Target: a minimum optical phonon frequency of 102.8 cm⁻¹, within 3.0 cm⁻¹, among 9 crystals of space group Cm. Candidates were calculated one by one with PET-OMat-S in UPET.

The table gives the bulk modulus of each candidate, taken from earlier calculations.

```
candidate    bulk modulus (GPa)
Ga5As2P3                  68.19
Sc3CoBC3                 164.12
TaW5N6                   357.47
ZrHfSi3Ge                116.86
Al2Ga3Sb3N2               71.21
Si7Ge4Sn                  71.60
NiCu2Ru                  184.16
W4MoSi7Ge3               196.90
Nb3WC2                   229.78
```

For crystals of space group Cm, earlier results show that a higher bulk modulus mostly goes with a higher minimum optical phonon frequency. The choice of candidate follows this.

The search starts with ZrHfSi3Ge, giving 97.7 cm⁻¹. The value is too low, so the next candidate, NiCu2Ru, has a higher bulk modulus (184.16 GPa). It yields 104.8 cm⁻¹. This meets the target of 102.8 cm⁻¹, so it is the crystal in question.